Calculations with PBE in VASP determine the biaxial strain in the (010) plane at which Y2HfTiO7 (Cm) has a minimum direct gap of 4.289 eV, to within 0.004 eV. The available settings are limited to -3, -2, -1 and 0 %.

At -2 % the result is 4.266 eV. Too low. With one run the direction is unknown, so a second run is made at -1 %: 4.287 eV. This meets the target of 4.289 eV within tolerance, so no further runs are needed.